## Selecting from films with (110) faces by electron affinity

This search identifies, among 9 films with (110) faces, a crystal whose electron affinity equals 1.3 eV within 0.1 eV, calculating one candidate at a time (PBE, GPAW 26.7.0). Before these calculations, each structure was relaxed with LDA. Previously calculated band gaps of the candidates are given below.

| candidate | crystal structure | film | band gap (eV) |
|---|---|---|---|
| ScAlN2(110) | P4/mmm | 8.5 Å | 1.33 |
| CsAg2Cl3(110) | – | 8 Å, Ag at the surface | 0.69 |
| SiO2(110) | rutile | 5.9 Å | 4.26 |
| InP(110) | – | 12 Å, P at the surface | 1.19 |
| ZnSnP2(110) | I-42d | 7.9 Å | 0.67 |
| CsCl(110) | CsCl type | 14.0 Å | 4.56 |
| CsTl2Cl3(110) | – | 8 Å, Tl at the surface | 2.34 |
| CsRb2Cl3(110) | – | 8 Å, Rb at the surface | 4.30 |
| ZnSnSb2(110) | I-42d | 4.4 Å | 0.48 |

Guided by earlier results, in which films with (110) faces with a larger band gap mostly show a smaller electron affinity, the search proceeds accordingly.

The first candidate, SiO2(110), gives 3.8 eV.

To lower the result, the next candidate has a larger band gap: CsCl(110) at 4.56 eV, yielding 0.9 eV.

Joining the last two results by a straight line gives a band gap of about 4.52 eV for the target. CsRb2Cl3(110), with 4.30 eV, is nearest and gives 1.3 eV.

With this result, the crystal matching 1.3 eV is found.